# On the biaxial strain in the (0001) plane needed for a given minimum direct gap in CaLiAlF6 (P-31c)

Calculations with PBE+D3(BJ) in SIESTA 5.4.2 are used to find at which biaxial strain in the (0001) plane the minimum direct gap of CaLiAlF6 (P-31c) comes to 7.675 eV, within 0.010 eV. All structures had first been relaxed with PBE. Runs could be performed at -1, 0, +1 and +2 % and at no other settings.

Starting at +1 %, the value obtained is 7.555 eV. With the result too low and no direction yet known, a second run is made at +2 %, giving 7.480 eV. By a linear estimate from the last two runs, the target lies at about -0.6 %. At -1 %, the nearest setting available, the value is 7.677 eV. That result is within the tolerance, and no further runs were needed.

In the table that follows, the runs discussed above are given in chronological order.

```
strain (%),minimum direct gap (eV)
1,7.555
2,7.480
-1,7.677
```